**Reaching a chosen volume per atom in Bi2Te3 (R-3m) by adjusting the share of Te replaced by Se**

We determine the share of Te replaced by Se at which the volume per atom of Bi2Te3 (R-3m) reaches 30.8 Å³ within 0.3 Å³, using rVV10 calculations in the unnamed plane-wave code. We considered exclusively the values 0, 33.3, 66.7, 83.3 and 100 %.

Initially, at 66.7 %, the value is 32.1 Å³. Above target after one run, the search continues at 33.3 %, with a result of 34.2 Å³. From a straight line through the two latest results, the target lies near 87 %. We use 83.3 %, the closest setting, and obtain 31.0 Å³. Agreement with the target of 30.8 Å³ is within the tolerance, which concludes the search after three runs.

All runs described above are listed below in the order in which they were performed.

\begin{tabular}{lr}
\hline
share replaced (\%) & volume per atom (Å³) \\
\hline
66.7 & 32.1 \\
33.3 & 34.2 \\
83.3 & 31.0 \\
\hline
\end{tabular}